The task is to find, among 11 crystals of space group R3, a crystal with a maximum zone-centre phonon frequency without LO shift of 440.70 cm⁻¹, within 20.00 cm⁻¹. We calculate the maximum zone-centre phonon frequency without LO shift for one candidate after another, with PBEsol in Quantum ESPRESSO. From earlier calculations, the bulk modulus of each candidate is already known. The values are listed below.

| candidate | bulk modulus (GPa) |
|---|---|
| ScAl3O6 | 219.7 |
| Co3PtSi4 | 235.9 |
| Ru4Si3Ge | 220.9 |
| MgZnSn2O6 | 156.6 |
| ScAlGa2O6 | 210.1 |
| ScAl2InO6 | 187.2 |
| LiHgAs3O6 | 22.1 |
| Zr3Si3N8 | 158.8 |
| Al3InO6 | 214.7 |
| ScAl5N6 | 186.3 |
| Hf3Si3N8 | 161.7 |

Among crystals of space group R3, a higher bulk modulus has mostly gone together with a lower maximum zone-centre phonon frequency without LO shift in earlier results. This helps us decide which candidate to try next. We begin with Zr3Si3N8, which gives 888.73 cm⁻¹. The result is above the target. We therefore choose a candidate with a higher bulk modulus, namely Co3PtSi4 at 235.9 GPa, and obtain 405.62 cm⁻¹. The last two results give a linear estimate. The target should lie at a bulk modulus of about 230.3 GPa. Among those left, Ru4Si3Ge is closest at 220.9 GPa. It yields 436.39 cm⁻¹. The result lies within the tolerance, which makes this the crystal sought. No further candidates need to be checked.